The question is which biaxial strain in the (001) plane gives MgSc2V2Cd (Cmmm) a volume per atom of 19.770 Å³, within 0.020 Å³. It was answered by calculations with PBE in VASP. Bear in mind that we can only look at 0, +0.8, +1.6 and +2.4 %, since those are the settings for which runs can be done here.

Starting from 0 %, the first result is 19.475 Å³. The value so far is too low. Since stretching a crystal usually gives it more volume, the next setting to try is +1.6 %, which gives 19.726 Å³. Still short of the target, though in the right direction. A run further along, at +2.4 %, yields 19.829 Å³. No setting reaches the target within the tolerance. The target of 19.770 Å³ lies between the results for +1.6 % and +2.4 %, which are neighbours, but neither is close enough. The nearer one is +1.6 %, with 19.726 Å³. A straight line between the two results would hit the target at about +1.94 %.

For reference, here are the runs from this entry in the order in which they were done.

| strain (%) | volume per atom (Å³) |
|---|---|
| 0 | 19.475 |
| 1.6 | 19.726 |
| 2.4 | 19.829 |